The task is to find which of 14 crystals that contain magnesium has a longitudinal speed of sound of 5.289 km/s, to within 0.100 km/s. The longitudinal speed of sound is calculated for one candidate at a time with PBEsol in GPAW 26.7.0. The volume per atom of each candidate is known from earlier calculations and is listed below.

```
candidate              volume per atom (Å³)
MgCoF4 (Cmmm)                         11.28
LiMg2AlSe4 (I-42m)                    24.67
MgScSe2I (I-4m2)                      28.91
MgZn2Se3 (Imm2)                       23.60
MgAuSn (half-Heusler)                 22.02
MgZn2Se3 (I-4m2)                      23.57
MgAg (CsCl type)                      17.68
MgTe (zinc blende)                    33.32
Ca2MgCd3Sb4 (Cm)                      27.67
MgCdF4 (Cmmm)                         13.08
NaMg2AlSe4 (I-42m)                    26.15
MgAl4PbO8 (F-43m)                     10.79
Mg3CdTe3Se (Pmm2)                     31.68
CsMg4P3 (P4/mmm)                      24.58
```

Past results for crystals that contain magnesium suggest that a larger volume per atom mostly means a lower longitudinal speed of sound, and this is used to guide the search. We began with MgTe, which gives 3.709 km/s. This is below the target, so a crystal with a smaller volume per atom was chosen next: MgAuSn, whose volume per atom is 22.02 Å³. It gives 3.733 km/s. Next comes MgCoF4, chosen for its smaller volume per atom of 11.28 Å³ because the last result was too low, and it yields 6.525 km/s. From the last two results, a linear estimate puts the target at a volume per atom of roughly 16.03 Å³. Among those left, MgAg is nearest with 17.68 Å³. It yielded 4.319 km/s. The straight line through the two latest results meets the target at a volume per atom of about 14.87 Å³. Among the remaining crystals MgCdF4, with 13.08 Å³, is closest, and its result is 5.421 km/s. Outcome: no match found. The guiding rule, taken together with the results so far, places the volume per atom of the required crystal between 13.08 Å³ and 17.68 Å³. No untried candidate lies in that interval. Closest result recorded: MgCdF4, with 5.421 km/s.